Which of 9 films that contain beryllium has an electron affinity of 1.505 eV, within 0.050 eV? The electron affinity is calculated with PBEsol in Quantum ESPRESSO 7.5, one candidate at a time.

The candidates and their band gaps, known from earlier runs:

| candidate | crystal structure | film | band gap (eV) |
|---|---|---|---|
| Be3Te2O(110) | – | 12 Å, O at the surface | 0.644 |
| BeGeAs2(11-20) | R3m | 3.8 Å | 0.878 |
| ZnBe3O4(110) | Amm2 | 3.9 Å | 3.489 |
| BeSe(110) | zinc blende | 5.4 Å | 1.678 |
| Be2Cd3TeS4(100) | I-4m2 | 3.9 Å | 1.287 |
| NaBeAs(11-20) | P6_3/mmc | 5.7 Å | 1.253 |
| Zn3BeSeS3(11-20) | R3m | 7.5 Å | 2.608 |
| BeTe(110) | zinc blende | 17.8 Å | 1.445 |
| BeO(11-20) | wurtzite | 5.4 Å | 5.885 |

Within films that contain beryllium, earlier results suggest that a larger band gap mostly means a smaller electron affinity. Candidates picked with that in mind. For Be2Cd3TeS4(100), taken first, the calculated electron affinity is 3.145 eV. The value is too high, so the next pick has a larger band gap. ZnBe3O4(110), with 3.489 eV, gives 3.082 eV. Result above target. Next candidate BeO(11-20), whose band gap of 5.885 eV is larger. It gives 1.474 eV. Match found: this is the crystal that was looked for. Search closed.